Target for this search: a mean nearest-neighbour distance of 2.789 Å, within 0.030 Å, among 17 crystals that contain antimony. The candidates are calculated one by one with LAK in VASP. The following table gives the known mean atomic mass of each candidate.

```
candidate,mean atomic mass (u)
PdSb (P6_3/mmc),114.09
GaInSb2 (P3m1),107.02
AlSbP2Cl2 (P2/m),46.93
MnAuSb (I-4m2),124.56
GaInSb2 (P-4m2),107.02
Al4GaSb4As (Cm),73.96
Ca2AlSb (Amm2),57.22
SbO2 (I4_1/amd),51.25
Mg3Sb2 (P-3m1),63.29
AlSb (wurtzite),74.37
TaNbSb2 (Imm2),129.34
AlGaIn2Sb3As (Amm2),95.82
Al2SbP (P-4m2),51.67
Cu4SbAs (P4mm),75.14
PdSb (rock salt),114.09
SbO2 (C2/c),51.25
In5Sb3N2 (I-4m2),96.74
```

The choice is guided by a trend seen in earlier results for crystals that contain antimony: where the mean atomic mass is higher, the mean nearest-neighbour distance is mostly larger as well.

For Al4GaSb4As, the first candidate, the calculation gave 2.627 Å. As the value is too low, the search moved to a higher mean atomic mass, choosing AlGaIn2Sb3As (95.82 u). The calculation gave 2.678 Å. The value lies below the target. The next calculation was for GaInSb2 (P3m1), which has a higher mean atomic mass (107.02 u), and the result was 2.770 Å. This identifies the crystal in question, and no further candidates were examined.